A target maximum zone-centre phonon frequency without LO shift among crystals that contain barium

Among 11 crystals that contain barium, which reaches a maximum zone-centre phonon frequency without LO shift of 808.0 cm⁻¹ to within 20.0 cm⁻¹? Calculations with the unnamed plane-wave code at the PBE level, one crystal at a time, decide it. Each candidate with its known mean atomic mass:

| candidate | structure | mean atomic mass (u) |
|---|---|---|
| Ba2HfTiO6 | P4mm | 59.7 |
| BaSnSO2 | P4/mmm | 64.0 |
| Ba3HfTi2O9 | P4mm | 55.3 |
| Ba2PbBiS6 | C2/m | 88.3 |
| Ba2TiSnO6 | P4mm | 53.7 |
| BaSr2MgGe2O8 | P-3m1 | 43.6 |
| BaCaHf2O6 | P4/mmm | 63.0 |
| BaSr2MgSi2O8 | P-3m1 | 37.2 |
| Ba3Nb2ZnO9 | P-3m1 | 53.8 |
| Ba2NaRuO6 | Fm-3m | 49.5 |
| BaF2 | Pnma | 58.4 |

The choice is guided by earlier results for crystals that contain barium: where the mean atomic mass is higher, the maximum zone-centre phonon frequency without LO shift is mostly lower.

Starting with Ba2HfTiO6, the maximum zone-centre phonon frequency without LO shift comes out as 730.7 cm⁻¹. Too low. Next is Ba3HfTi2O9, with the lower mean atomic mass of 55.3 u, giving 714.3 cm⁻¹. The result for Ba3HfTi2O9 went against the expected trend, so factors besides the mean atomic mass matter. The search goes on. Since the value is too low, we pick Ba2NaRuO6 with its lower mean atomic mass (49.5 u) and obtain 717.8 cm⁻¹. Below the target, hence BaSr2MgGe2O8 next, whose mean atomic mass of 43.6 u is lower. Result: 793.5 cm⁻¹. That matches 808.0 cm⁻¹ within tolerance, and this crystal is the one looked for, found after four runs.